Among 11 crystals that contain oxygen, we look for an elastic constant C44 of 59.9 GPa. A deviation of up to 3.0 GPa is accepted. Candidates are calculated one by one with MACE-MPA-0, using MACE 0.3.16. The table lists the formation energy for each candidate. These values come from earlier calculations.

| candidate | formation energy (eV/atom) |
|---|---|
| Ta2InCuO6 (R32) | -2.1353 |
| La4Y2O9 (R3) | -3.5955 |
| ZrNbPb2O6 (I4mm) | -2.3364 |
| GdLuO3 (P3m1) | -3.6647 |
| CaZn5O6 (P3m1) | -1.7520 |
| LiNbO3 (cubic perovskite) | -2.4642 |
| GaAsO3 (R3m) | -1.6070 |
| InAg5BiO6 (P312) | -0.7476 |
| LaCdPO (R-3m) | -1.8839 |
| La2YScO6 (P-3m1) | -3.2989 |
| Mg2ZnCuO4 (P4mm) | -1.9027 |

Among crystals that contain oxygen, earlier results link formation energy and elastic constant C44: those with a higher formation energy mostly have a lower elastic constant C44. This helps us pick.

First candidate: Ta2InCuO6. Result: 34.1 GPa.

This is too low. So the next crystal should have a lower formation energy. We take La2YScO6, with formation energy -3.2989 eV/atom. It gives 34.8 GPa.

Too low. We move to a lower formation energy and pick GdLuO3, whose formation energy is -3.6647 eV/atom. This gives 74.9 GPa.

A straight line through the last two results reaches the target at a formation energy near -3.5279 eV/atom. The closest candidate still left is La4Y2O9 (-3.5955 eV/atom), which gives 58.5 GPa.

The result is within the tolerance of the target. We have found the crystal.